We seek the biaxial strain in the (001) plane at which V3In3N8 (Pm) has a minimum direct gap of 1.068 eV (tolerance 0.010 eV). The minimum direct gap is calculated with LDA, using SIESTA. The crystal structures had previously been relaxed with PBE. Only 0, +1.2, +2.4 and +3.6 % may be used as settings for the runs.

Starting at 0 %, the calculation gives 1.294 eV.

The first run, at the outermost setting, gave a value that is too high. With that, the search can only move in one direction. Next comes +1.2 %, with a result of 1.274 eV.

Since the last step did not go far enough, +2.4 % is tried next, giving 1.175 eV.

A straight line through the last two runs reaches the target at about +3.7 %. The nearest available setting is +3.6 %, which gives 1.069 eV.

That is close enough to the target, so we stop here.

Below is a summary of every run, listed in the order in which it was done.

| strain (%) | minimum direct gap (eV) |
|---|---|
| 0 | 1.294 |
| 1.2 | 1.274 |
| 2.4 | 1.175 |
| 3.6 | 1.069 |